Among films that contain tin: which crystal has the surface energy we need

We have 12 films that contain tin to choose from. We want one with a surface energy of 1.942 J/m², give or take 0.030 J/m². Each candidate is calculated in turn with r2SCAN in VASP. We already know the mean nearest-neighbour distance of each candidate from earlier calculations:

```
candidate          crystal structure    film  mean nearest-neighbour distance (Å)
Sn3Te2Se(010)                   C2/m   6.6 Å                                2.977
HfSnS4(110)                     Imma   5.2 Å                                2.390
Cs2SnCl6(111)                  Fm-3m  17.9 Å                                2.724
Sn4PbTe4Se(100)               I4/mmm   4.4 Å                                2.931
Cu3AuSn4(10-10)                P-3m1   3.6 Å                                2.586
PdSnS(010)                    Pca2_1   6.1 Å                                2.429
Ge2SnN4(010)                  P2_1/m   8.0 Å                                1.836
Sn3TeSe2(100)                   Immm   4.4 Å                                2.791
Sn2Pb3Se4S(11-20)                R3m   8.5 Å                                2.768
ZnSn2O3(100)                    C2/m  13.3 Å                                2.066
Ni3Sn2Bi2(001)                  C2/m  15.7 Å                                2.613
PtSn4(110)                      Ccce  11.2 Å                                2.722
```

Earlier results for films that contain tin link the two properties the opposite way: a larger mean nearest-neighbour distance mostly comes with a lower surface energy. This holds for films that contain tin, and we use it to guide the choice. First up is Ni3Sn2Bi2(001), with a surface energy of 0.664 J/m². We are below the target. So we look for a smaller mean nearest-neighbour distance. Ge2SnN4(010), at 1.836 Å, gives 1.931 J/m². It meets the target within the tolerance. We have found our crystal.